Finding the share of Ga replaced by B at which AlGa2InP4 (Amm2) has a given effective electron mass

We want the effective electron mass of AlGa2InP4 (Amm2) to be 0.20 mₑ, within 0.02 mₑ. The question is which share of Ga replaced by B gives this. Calculations with SCAN in VASP answer it. The crystal structures were relaxed beforehand with r2SCAN. The runs can be done at 0, 25, 50, 75 and 100 %. No other settings are possible.

Start with 50 %. The calculation returns 0.46 mₑ. The value is above the target. We do not yet know the direction. A second run at 0 % gives 0.20 mₑ. This value is close enough to the target of 0.20 mₑ. The search stops here.